This entry searches 14 crystals that contain magnesium for a Young's modulus of 54.4 GPa, allowing a deviation of 5.0 GPa. Each candidate is calculated separately with SevenNet-l3i5 in SevenNet 0.13.0. Previous calculations have established the formation energy of all candidates. The values are collected in the table that follows.

| candidate | structure | formation energy (eV/atom) |
|---|---|---|
| MgTeH2O5 | C2/c | −1.3332 |
| MgHg2S3 | P3m1 | −0.5468 |
| Mg2GeO4 | I-42d | −2.2967 |
| MgZnCd4O6 | Cm | −1.3494 |
| Mg6Te4SeS | P3 | −1.0120 |
| Mg3Zn2CdO6 | P3m1 | −1.9422 |
| Mg3Se2S | Imm2 | −1.3013 |
| Mg14SiAs | Amm2 | 0.0087 |
| MgZnSi2GeO8 | Cm | −2.2029 |
| MgMn2Ni4Si | R-3m | −0.2936 |
| Mg4ZrGeO8 | C2/m | −2.5799 |
| MgZn2CdSe4 | Amm2 | −0.7726 |
| MgBe3O4 | P3m1 | −2.5734 |
| MgTiInC | P-6m2 | −0.2396 |

The choice follows a trend seen in earlier results for crystals that contain magnesium, in which a higher formation energy mostly goes with a lower Young's modulus.

The first calculation concerns Mg3Se2S, and the result is 46.1 GPa.

This is too low, so a crystal with a lower formation energy is taken next: MgZnCd4O6, whose formation energy is −1.3494 eV/atom. It gives 71.1 GPa.

This is too high, so a crystal with a higher formation energy is taken next: MgTeH2O5, whose formation energy is −1.3332 eV/atom. It gives 54.9 GPa.

The target is reached by MgTeH2O5, with 54.9 GPa. A total of three runs was needed.